We ask at which strain along [0001] under uniaxial stress the mean nearest-neighbour distance of MoN (P6_3mc) reaches 2.1239 Å within 0.0007 Å, and answer this with PBEsol calculations in the unnamed code. We compute this quantity only at -3, -2, -1 and 0 %.

The search begins at 0 %, which yields 2.1331 Å. So far the value is too high. The known trend that stretching a crystal usually moves its atoms apart points toward -1 %, and the run there produces 2.1284 Å. The straight line through the two most recent points crosses the target at roughly -2.0 %. Running at -2 %, as close as the settings allow, gives 2.1239 Å. The result meets the tolerance, and no further runs are needed.

We summarize all of these runs below, in the order in which they were made.

| strain (%) | mean nearest-neighbour distance (Å) |
|---|---|
| 0 | 2.1331 |
| -1 | 2.1284 |
| -2 | 2.1239 |